The task: find, among 9 crystals that contain chromium, a crystal whose bulk modulus is 37 GPa within 1 GPa. We run rVV10 in the unnamed code, one candidate at a time. Earlier calculations provide the formation energy for every candidate, listed in the following table.

```
candidate          formation energy (eV/atom)
VCrTe4 (P-3m1)                         -0.183
Cr2SiGeS6 (R3)                         -0.650
CrW2MoO12 (Cm)                         -2.067
CrCo2S4 (P-42m)                        -0.574
CrMo3Se4S4 (P3m1)                      -0.713
CrCu2S4 (P-42m)                        -0.484
CrCoCuS4 (P222)                        -0.522
Cr2SiGeSe6 (R3)                        -0.388
Cr2SiGeTe6 (R3)                        -0.114
```

Among crystals that contain chromium, a higher formation energy has mostly gone with a lower bulk modulus in earlier results. That guides which candidate we try.

We start with Cr2SiGeS6: 43 GPa. Too high, which points to a higher formation energy. Cr2SiGeSe6, at -0.388 eV/atom, gives 38 GPa. The search stops with this crystal, since it is the one we were looking for.